Finding the shear strain between [001] and [110] that gives InP (zinc blende) a chosen mean nearest-neighbour distance

This section searches for the shear strain between [001] and [110] that gives InP (zinc blende) a mean nearest-neighbour distance of 2.538 Å, within 0.001 Å, using r2SCAN in the unnamed code. Calculations are available only at the following settings: 0, +1.8, +3.6 and +5.4 %.

Our first setting is 0 %. The result is 2.558 Å. The first run used the setting at one end of the available range, and its result was too high. That leaves only the settings on one side, so the workflow moves on to +1.8 %, which gives 2.551 Å.

Drawing a straight line through the last two results, we expect the target near +5.1 %. We run the closest available setting, +5.4 %, and get 2.537 Å. Since this is close enough to 2.538 Å, within the tolerance, no further runs are needed. The search took three runs in total.